Our task is to find, among 12 crystals of space group R-3m, a crystal with a maximum zone-centre phonon frequency without LO shift of 231.2 cm⁻¹, within 20.0 cm⁻¹. Each candidate gets its own PBE calculation in VASP. Earlier calculations tell us the volume per atom of all the candidates. Let us write them down.

| candidate | volume per atom (Å³) |
|---|---|
| Ag2BrCl | 23.44 |
| AlAu | 17.41 |
| GeSnSe2 | 25.18 |
| ScVC2 | 10.52 |
| GeSnS2 | 22.46 |
| YAlN2 | 11.57 |
| Zr2Si | 21.74 |
| GeSnTe2 | 29.93 |
| Sr2IN | 27.53 |
| Mg4SiGe | 21.70 |
| PtSn3S8 | 23.72 |
| NaTlCl2 | 28.48 |

For crystals of space group R-3m, earlier results tell us something useful: when the volume per atom is larger, the maximum zone-centre phonon frequency without LO shift is mostly lower. So we let the volume per atom steer the search.

We begin with ScVC2 and get 688.9 cm⁻¹.

Since we're above the target, we try GeSnSe2, with its larger volume per atom of 25.18 Å³. It gives 149.8 cm⁻¹.

If we draw a straight line through the last two points, the target sits near a volume per atom of 22.97 Å³. The closest remaining candidate is Ag2BrCl, at 23.44 Å³, and it gives 149.2 cm⁻¹.

For Ag2BrCl, the value drifts away from the target, which tells us volume per atom is not the only thing that counts. We carry on with the search. Since we're below the target, we try Mg4SiGe, with its smaller volume per atom of 21.70 Å³. It gives 279.4 cm⁻¹.

We take a linear estimate through the last two results: a volume per atom of about 22.34 Å³. The best match left is GeSnS2, at 22.46 Å³, which gives 225.1 cm⁻¹.

That matches what we want, so this crystal is our answer.